Selecting from selenium-doped crystals by substitution energy

The search covers 14 selenium-doped crystals. Sought: a substitution energy of 4.13 eV within 0.20 eV, calculated with PBEsol in VASP, one candidate per run.

Change in volume per atom of each candidate, from earlier calculations:

```
candidate	crystal structure	defect	change in volume (%)
HfTiN2	P4/mmm	Se-doped, cell of 32 atoms	4.58
Sb4AsPS4	Cm	Se-doped, cell of 30 atoms	0.76
AlGa5As2N4	P3m1	Se-doped, cell of 36 atoms	4.54
Al6SbAsP4	Cm	Se-doped, cell of 36 atoms	0.66
Ca3GeO	Pm-3m	Se-doped, cell of 40 atoms	5.79
CuAgS	Pnma	Se-doped, cell of 24 atoms	0.91
Al7Sb3As2P2	R3m	Se-doped, cell of 42 atoms	0.16
LiF	rock salt	Se-doped, cell of 32 atoms	13.71
ZnGaPS	R3m	Se-doped, cell of 28 atoms	1.02
MgZn2S3	P3m1	Se-doped, cell of 48 atoms	0.62
Al3Sb2As	P3m1	Se-doped, cell of 36 atoms	-0.87
Cs2BrCl	P4/mmm	Se-doped, cell of 32 atoms	0.93
MgZn2Te3	P3m1	Se-doped, cell of 24 atoms	-1.70
RuAs2	Pnnm	Se-doped, cell of 24 atoms	0.38
```

Among selenium-doped crystals, those with a larger change in volume per atom have mostly had a higher substitution energy in earlier results. The choice follows this trend.

For Se-doped MgZn2S3, calculated first, the result is 0.57 eV. Being below the target, this result points to a crystal with a larger change in volume per atom. Se-doped HfTiN2, whose change in volume per atom is 4.58 %, gives 4.00 eV. This crystal meets the target within tolerance, found after two runs. End of search.